The target is a uniaxial stress of 2.542 GPa for AlBP2 (P3m1), with a tolerance of 0.500 GPa. The strain along [1-100] under uniaxial stress is varied between runs, each calculated with PBEsol in ABINIT 10.8.3. At settings other than -3, -1.5, +1.5 and +3 %, no runs could be done.

The first run, at -3 %, gives -5.390 GPa.

It is known that more stretching needs more tensile stress. With the current value too low, the search therefore moves to -1.5 %, where the result is -2.842 GPa.

Drawing a straight line through the two most recent results gives an estimate of about +1.7 %. At the nearest available setting, +1.5 %, the value is 2.679 GPa.

The deviation from the target is now within the tolerance, and the search is concluded.